Target: an ionisation energy of 4.80 eV, within 0.07 eV, for one of 11 films with (11-20) faces. Calculations are done one at a time with PBEsol in VASP. From previous calculations, the band gap of each candidate is listed below.

```
candidate         crystal structure                     film  band gap (eV)
ZnGeO3(11-20)                   R3c                    5.0 Å            1.3
MgHg2Te2S(11-20)               P3m1                    6.7 Å            1.1
Sn3Te2Se(11-20)               P-3m1                    4.4 Å            1.0
Cd2AsCl(11-20)                  R3m                    4.4 Å            1.9
RbKPtC2(11-20)                    –  10 Å, Rb at the surface            0.7
ZnCd4Te5(11-20)                 R3m                    9.1 Å            1.5
AgInTe2(11-20)                  R3m                    4.4 Å            0.8
Mg2AsCl(11-20)                  R3m                    4.4 Å            1.6
AlInSbP(11-20)                  R3m                    8.5 Å            1.0
ZrZnO3(11-20)                   R3c                    7.9 Å            3.2
Si3Ge(11-20)                    R3m          5.8 Å, H-capped            1.4
```

Choice of candidate uses a trend from earlier results: among films with (11-20) faces, those with a larger band gap mostly have a higher ionisation energy. Run 1 is RbKPtC2(11-20). Result: 2.07 eV. The result is below target. Next comes Mg2AsCl(11-20), whose band gap is larger at 1.6 eV, and it gives 5.38 eV. By a straight-line estimate the target lies at a band gap of about 1.4 eV. Next is Si3Ge(11-20) (1.4 eV), the closest left: 4.75 eV. Close enough to 4.80 eV, so this crystal is the answer. Stopped after three runs.